Which of 11 films with (010) faces has an ionisation energy of 4.35 eV, within 0.07 eV? We calculated the ionisation energy for one candidate at a time with LDA in GPAW. Before the calculations, the structures were relaxed using PBEsol. Earlier calculations give the band gap of each candidate:

| candidate | crystal structure | film | band gap (eV) |
|---|---|---|---|
| Sn2TeS(010) | Cm | 8.5 Å | 0.681 |
| Al3InAs4(010) | Cm | 6.1 Å | 0.334 |
| AgBiO2(010) | C2/m | 7.1 Å | 1.656 |
| Sn2Pb3Te3Se2(010) | Imm2 | 9.4 Å | 0.419 |
| HfSnS3(010) | Pnma | 3.7 Å | 1.912 |
| ZrTiPb2O6(010) | Amm2 | 8.0 Å | 2.646 |
| Si5Ge(010) | Imm2 | 17.4 Å, H-capped | 0.717 |
| Sb4Te3Se3(010) | C2/m | 8.3 Å | 0.818 |
| Ga4InAs2P3(010) | Cm | 7.9 Å | 1.034 |
| PbCl2(010) | Pnma | 9.0 Å | 3.337 |
| CsGaSe3(010) | P2_1/c | 12.8 Å | 1.751 |

For films with (010) faces, earlier results show that a larger band gap mostly goes with a higher ionisation energy. The choice of candidate follows this.

The search starts with Ga4InAs2P3(010), giving 5.34 eV.

The value is too high, so the next candidate, Sn2Pb3Te3Se2(010), has a smaller band gap (0.419 eV). It yields 4.38 eV.

This crystal matches the target of 4.35 eV, and the search stops.